To find the pressure giving LaTiNO2 (Pmma) a density of 6.19 g/cm³ (tolerance 0.02 g/cm³), a series of PBE calculations was carried out in VASP. Calculations are available only at 0, 5, 10 and 15 GPa.

Starting at 15 GPa, the result is 6.65 g/cm³. At this stage the result is too high. It is known that pressure raises the density, so the search moved to 5 GPa, which gave 6.36 g/cm³. On a linear estimate from the two latest runs, the target lies near -0.9 GPa. The nearest setting is 0 GPa, giving 6.19 g/cm³. That is close enough to the target of 6.19 g/cm³, and the search stops after three runs.